Goal: among 13 films that contain barium, find one with an electron affinity of 2.7 eV within 0.1 eV. The electron affinity is computed with HSE06@PBE in GPAW for one candidate after another. The crystal structures were relaxed beforehand with PBEsol.

Earlier calculations give the band gap for each candidate, as follows.

| candidate | crystal structure | film | band gap (eV) |
|---|---|---|---|
| BaSe(001) | rock salt | 16.4 Å | 2.69 |
| BaSrPI(11-20) | R3m | 6.9 Å | 1.40 |
| BaCdPF(100) | P4/nmm | 8.6 Å | 1.82 |
| Ba2CaB2O6(100) | C2/m | 12.6 Å | 4.49 |
| Ba2SnO4(001) | – | 13 Å, Ba at the surface | 3.94 |
| BaSeO3(010) | P2_1/m | 5.6 Å | 5.82 |
| BaLiGaP2(100) | I-4m2 | 7.9 Å | 0.68 |
| Ba2ZrS4(100) | I4/mmm | 4.9 Å | 2.89 |
| BaIF(100) | P4/nmm | 9.2 Å | 4.59 |
| BaLaHfBiO6(001) | – | 9 Å, Bi at the surface | 4.21 |
| Ba3Pb2S5(110) | – | 11 Å, Pb at the surface | 1.29 |
| BaPbS2(11-20) | R-3m | 6.5 Å | 1.24 |
| BaTa2O6(100) | Pbam | 12.2 Å | 4.56 |

Earlier results for films that contain barium show that those with a larger band gap mostly have a smaller electron affinity. This relation guides the choice among the candidates. First run: BaTa2O6(100), giving 2.5 eV. Below the target, so next comes BaLaHfBiO6(001), whose band gap is smaller at 4.21 eV. It gives 2.1 eV. The rule of thumb fails for BaLaHfBiO6(001), whose result is further from the target. I note that band gap is not decisive and go on. Since the result is below the target, I picked a crystal with a smaller band gap: Ba2ZrS4(100), at 2.89 eV. It gives 2.5 eV. From the last two runs, a straight line reaches the target at a band gap of about 2.23 eV. I took BaCdPF(100) (1.82 eV), the nearest one left, and got 2.3 eV. With BaCdPF(100) the result moved away from the target. So band gap alone does not settle it, and I continue. Since the result is below the target, I picked a crystal with a smaller band gap: BaPbS2(11-20), at 1.24 eV. It gives 2.7 eV. The result meets the target value 2.7 eV, so this is the crystal I was looking for.